Task: find, among 9 crystals of space group P3m1, a crystal whose effective electron mass is 0.357 mₑ (tolerance 0.008 mₑ). Method: PBEsol+D3(BJ), program: Quantum ESPRESSO, one candidate per run. The structures used here are those relaxed with PBEsol.

From earlier calculations, the band gap of every candidate is known. The values are:

| candidate | band gap (eV) |
|---|---|
| AlGaInN3 | 0.795 |
| Mg8SeS7 | 2.653 |
| Ga6As5P | 0.582 |
| AlGaInP3 | 1.068 |
| Al2GaIn3P6 | 0.808 |
| AlBSbP | 0.590 |
| Mg3ZnSiGeO8 | 3.349 |
| Mg6TeSeS4 | 1.111 |
| Al6As5P | 1.276 |

Among crystals of space group P3m1, a larger band gap has mostly gone with a larger effective electron mass in earlier results. The search uses this as a guide.

First candidate: Al6As5P, with 0.317 mₑ. The last result is too low, so the next candidate has a larger band gap: Mg8SeS7, with 2.653 eV. It gives 0.246 mₑ. The result for Mg8SeS7 moved away from the target, against the rule of thumb. The band gap is therefore not all that counts. The search continues. To raise the result, Mg3ZnSiGeO8 is taken next, with a larger band gap of 3.349 eV. It gives 0.360 mₑ. This crystal meets the target 0.357 mₑ within the tolerance, so it is the one sought. The search ends after three runs.